# Share of Zn replaced by Mg and the volume per atom of Zn3HgTe2S2 (Cm): locating a target value

Find the share of Zn replaced by Mg for which the volume per atom of Zn3HgTe2S2 (Cm) equals 25.33 Å³, within 0.20 Å³. The calculations use PBEsol and run in VASP. The runs can be done at 0, 16.7, 66.7, 83.3 and 100 %. No other settings are possible.

The first run is at 66.7 %. It gives 26.91 Å³. Too high. With one point we cannot tell which way to move. So we try 100 %. The result is 27.96 Å³. A straight line through the last two runs reaches the target at about 17 %. The nearest setting available is 16.7 %. It gives 25.43 Å³. This is within the tolerance, so the search ends.